Among 11 germanium-doped crystals that contain aluminium, I looked for one with a change in volume per atom of −0.61 % (within 0.06 %), calculating candidates one by one with PBE in Quantum ESPRESSO. For each candidate, the distance to the site's neighbours from earlier calculations is as follows.

<table>
<tr><th>candidate</th><th>crystal structure</th><th>defect</th><th>mean distance to neighbours (Å)</th></tr>
<tr><td>AlGaIn2P4</td><td>P3m1</td><td>Ge-doped, cell of 32 atoms</td><td>2.473</td></tr>
<tr><td>Al2GaN3</td><td>P6_3mc</td><td>Ge-doped, cell of 48 atoms</td><td>1.976</td></tr>
<tr><td>Al5As4P</td><td>R3m</td><td>Ge-doped, cell of 40 atoms</td><td>2.491</td></tr>
<tr><td>MgAl</td><td>R-3m</td><td>Ge-doped, cell of 32 atoms</td><td>3.037</td></tr>
<tr><td>Al2Ga4P3N3</td><td>P3m1</td><td>Ge-doped, cell of 36 atoms</td><td>2.352</td></tr>
<tr><td>Al4P3N</td><td>P-43m</td><td>Ge-doped, cell of 32 atoms</td><td>2.441</td></tr>
<tr><td>Al2GaInO6</td><td>R3</td><td>Ge-doped, cell of 40 atoms</td><td>1.968</td></tr>
<tr><td>Al2PN</td><td>R3m</td><td>Ge-doped, cell of 28 atoms</td><td>2.370</td></tr>
<tr><td>Sc2Al</td><td>P6_3/mmc</td><td>Ge-doped, cell of 36 atoms</td><td>3.072</td></tr>
<tr><td>VAl3</td><td>I4/mmm</td><td>Ge-doped, cell of 36 atoms</td><td>2.764</td></tr>
<tr><td>Al2InN3</td><td>P3m1</td><td>Ge-doped, cell of 36 atoms</td><td>1.941</td></tr>
</table>

Earlier results for germanium-doped crystals that contain aluminium show that those with a larger distance to the site's neighbours mostly have a smaller change in volume per atom, and this is used to guide the choice of candidates. Starting with Ge-doped VAl3, the result is −0.10 %. That is too high, so the next candidate should have a larger distance to the site's neighbours: Ge-doped MgAl, at 3.037 Å. It gave 0.08 %. This result for Ge-doped MgAl runs against the expected trend, so the distance to the site's neighbours cannot be relied on entirely. Since the result is above the target, I chose a crystal with a larger distance to the site's neighbours, namely Ge-doped Sc2Al (3.072 Å), which gave −0.61 %. This crystal is therefore the one that was sought.